This exercise finds the share of Si replaced by Sn giving TiSi3O8 (P3m1) a lattice parameter c of 9.7854 Å, within 0.0500 Å. All runs are PBEsol calculations in the unnamed plane-wave code. The choice of settings is limited to 0, 33.3, 66.7 and 100 %.

The first run, at 100 %, gives 10.0578 Å. The first result, taken at an end of the range, was too high. This leaves only one direction open. Running with 66.7 % gives 9.7628 Å. The deviation from the target of 9.7854 Å is within the tolerance, so no further runs are needed.